Problem: which of 11 crystals of four elements has a formation energy of -2.277 eV/atom, within 0.100 eV/atom? I calculate the formation energy with LDA in VASP 6.6.1, one candidate at a time.

Here is the volume per atom of each candidate as known from earlier calculations.

| candidate | structure | volume per atom (Å³) |
|---|---|---|
| TaNbW2Se8 | Cmmm | 21.6 |
| TiAlBi2O6 | I4/m | 11.1 |
| BiAsTe2Se | R3m | 27.7 |
| Ga5SbAs2P2 | R3m | 22.2 |
| Hf2VIrO8 | Cmm2 | 11.0 |
| ZrSnPb2O6 | P4/mmm | 13.6 |
| Al2InBP4 | R3m | 19.0 |
| Ba2SrSn3O9 | P-3m1 | 13.5 |
| Zn4TeSe2S | Amm2 | 22.2 |
| ReMoSeS3 | P3m1 | 17.5 |
| Mn3Pd3SiGe2 | P-62m | 13.7 |

Earlier results for crystals of four elements show that those with a larger volume per atom mostly have a higher formation energy. I use this to choose the next candidate. First I calculate Ga5SbAs2P2: -0.272 eV/atom. The value is too high, so the next candidate is Ba2SrSn3O9, with a smaller volume per atom of 13.5 Å³. It yields -2.621 eV/atom. I draw a straight line through the last two results. It meets the target at a volume per atom near 14.8 Å³, so I take Mn3Pd3SiGe2, with 13.7 Å³, and get -0.250 eV/atom. Too high. I move to a smaller volume per atom and choose ZrSnPb2O6 (13.6 Å³), which gives -2.257 eV/atom. This is the crystal I was looking for, found after four runs.